# Biaxial strain in the (0001) plane needed for a given maximum zone-centre phonon frequency without LO shift in Si4SnC5 (P3m1)

Target for Si4SnC5 (P3m1): maximum zone-centre phonon frequency without LO shift of 941.79 cm⁻¹, tolerance 2.00 cm⁻¹. The setting varied is biaxial strain in the (0001) plane. Calculations use PBE in GPAW. The grid of settings is fixed at -3.6, -2.4, -1.2 and 0 %, so every run has to use one of these.

At 0 % the result is 902.71 cm⁻¹. Starting at an end of the range gave a value that was too low. That leaves settings on one side only. The next run uses -1.2 % and gives 915.11 cm⁻¹.

Drawing a line through the last two results gives about -3.8 %. At -3.6 % the result is 942.63 cm⁻¹. This result is close enough to 941.79 cm⁻¹, and the search ends.